This part looks for the share of O replaced by N that gives Si3SnO8 (C2/m) a lattice parameter a of 8.594 Å, within 0.003 Å. All runs use PET-OMat-S+D3(BJ) in UPET. The settings we can compute are limited to 0, 4.17, 6.25 and 12.5 %.

The starting point is 12.5 %, with a result of 8.651 Å. A first run at the outermost setting gave a value that was too high. The only way to go from there is toward the other end, so we tried 4.17 % next and got 8.614 Å. We are getting closer but have not reached the target yet, so we continue to 0 %, which gives 8.596 Å. This meets the target of 8.594 Å within the tolerance, so no further runs are needed.